Which of 9 crystals of space group P2/m that contain oxygen has a refractive index of 2.39, within 0.02? The refractive index is calculated with PBEsol in VASP for one candidate at a time.

For each candidate, the band gap is known from earlier calculations and is given below.

\begin{tabular}{lr}
\hline
candidate & band gap (eV) \\
\hline
ZrHf3O8 & 3.733 \\
Mg4HfSnO8 & 3.507 \\
Hf2TiGeO8 & 2.127 \\
Mg4ZnCdO6 & 2.412 \\
SiGeSn2O8 & 1.430 \\
Hf2SiGeO8 & 1.735 \\
ScInCu2O4 & 1.372 \\
Mg4ZrSnO8 & 3.491 \\
Mg4TiSnO8 & 2.792 \\
\hline
\end{tabular}

Within crystals of space group P2/m that contain oxygen, earlier results link a larger band gap to a smaller value of refractive index in most cases. The candidates are chosen accordingly.

Starting with Mg4TiSnO8, the refractive index is found to be 2.00.

Because the result is too low, ScInCu2O4 is calculated next. Its band gap of 1.372 eV is smaller, and it yields 2.39.

This is the crystal that was looked for, and the search ends.